## Finding the wanted maximum zone-centre phonon frequency without LO shift among crystals with the wurtzite structure

The question is which of 8 crystals with the wurtzite structure has a maximum zone-centre phonon frequency without LO shift of 403.3 cm⁻¹, within 10.0 cm⁻¹. I calculate the maximum zone-centre phonon frequency without LO shift with PET-OMat-S in UPET, one candidate at a time.

The table below lists the bulk modulus of each candidate from earlier calculations.

```
candidate  bulk modulus (GPa)
ZnTe                     40.7
AlAs                     67.0
InN                     119.0
CdSe                     45.2
CdTe                     32.3
BP                      156.8
GaAs                     57.8
ZnSe                     55.8
```

For crystals with the wurtzite structure, earlier results show the bulk modulus and the maximum zone-centre phonon frequency without LO shift mostly rising together. I use this to pick the next candidate. I start with BP, which gives 799.4 cm⁻¹. Since the result lies above the target, I pick GaAs, whose bulk modulus is lower at 57.8 GPa. It gives 251.7 cm⁻¹. The value is too low. Next is AlAs, with a higher bulk modulus of 67.0 GPa, and it gives 351.1 cm⁻¹. Since the result lies below the target, I pick InN, whose bulk modulus is higher at 119.0 GPa. It gives 536.2 cm⁻¹. After four runs, the search ends without a match. The results so far and the rule behind the search point to a crystal with a bulk modulus between 67.0 GPa and 119.0 GPa, but none of the untried candidates lies in that range. The closest value comes from AlAs, at 351.1 cm⁻¹.